### Search over biaxial strain in the (010) plane for a wanted volume per atom of ZrTi2NbO8 (C222)

Sought: the biaxial strain in the (010) plane at which ZrTi2NbO8 (C222) has a volume per atom of 13.20 Å³, within 0.01 Å³. Calculations with MACE-MPA-0 in MACE. Only the settings 0, +0.8, +1.6 and +2.4 % are available for runs.

Run 1 at 0 %: 13.13 Å³. It is known that stretching a crystal usually gives it more volume. With the value too low, this favours +1.6 %, which gives 13.27 Å³.

A straight line through the last two runs reaches the target at about +0.80 %. The nearest available setting, +0.8 %, gives 13.20 Å³. Done: +0.8 %, 13.20 Å³, after three runs.